The aim is to find the share of Se replaced by S at which the density of Pb2TeSe (Pmmm) reaches 8.010 g/cm³, within 0.010 g/cm³. This is determined by calculations with r2SCAN in the unnamed plane-wave code. Runs can be carried out at 0, 33.3, 66.7 and 100 % and at no other settings.

The first setting tested was 33.3 %, giving 7.876 g/cm³.

The value falls short of the target, and with a single point the direction of change is unknown. A second calculation at 66.7 % gave 7.825 g/cm³.

This moved away from the target. The direction was therefore reversed, and 0 % gave 8.010 g/cm³.

The required value of 8.010 g/cm³ is reproduced within the tolerance. No further settings were tried.